This search targets a maximum zone-centre phonon frequency without LO shift of 320.22 cm⁻¹, within 2.00 cm⁻¹, for CaF2 (fluorite). The variable is the pressure, and PBEsol calculations in GPAW supply each value. We restrict the runs to 0, 2, 4 and 8 GPa, and no intermediate settings are computed.

Starting at 4 GPa, we find 342.22 cm⁻¹. This is too high, and a single run does not show which way to go, so a second run follows at 0 GPa. It gives 318.83 cm⁻¹. With this result inside the tolerance, the search concludes. An interpolation between the runs locates exactly 320.22 cm⁻¹ near 0.24 GPa.